### Target maximum zone-centre phonon frequency without LO shift in crystals that contain aluminium

Among 11 crystals that contain aluminium, one with a maximum zone-centre phonon frequency without LO shift of 433.73 cm⁻¹, within 20.00 cm⁻¹, is sought. The maximum zone-centre phonon frequency without LO shift is obtained with MACE-MPA-0+D3(BJ) in MACE, one candidate per run. Earlier calculations provide the volume per atom of all candidates. They are collected in the table below.

| candidate | volume per atom (Å³) |
|---|---|
| GdAl2GaO6 (R3) | 10.14 |
| Sc2AlInO6 (R3) | 11.13 |
| ScAl3O6 (Cm) | 10.12 |
| Al6SbAs2P3 (Cm) | 22.13 |
| AlGa4P5 (I-4m2) | 20.22 |
| NbAlSi2O8 (I-4m2) | 9.92 |
| Ce2AlGaO6 (R-3) | 11.16 |
| Al2SbAs (R3m) | 25.49 |
| ScAlO3 (R3m) | 11.00 |
| HfTiAl4O10 (Amm2) | 10.67 |
| LuScAl2O6 (I-42m) | 9.52 |

The candidates are crystals that contain aluminium. For such crystals that contain aluminium, earlier results link a larger volume per atom with a lower maximum zone-centre phonon frequency without LO shift in most cases. The choice relies on this link.

ScAl3O6 is calculated first and gives 908.39 cm⁻¹. The result is too high, so the next candidate has a larger volume per atom: Al2SbAs, at 25.49 Å³. It gives 349.51 cm⁻¹. Fitting a straight line to the last two points gives a target volume per atom near 23.17 Å³. Al6SbAs2P3, with 22.13 Å³, is the nearest candidate left and gives 433.87 cm⁻¹. This crystal meets the target, which ends the search.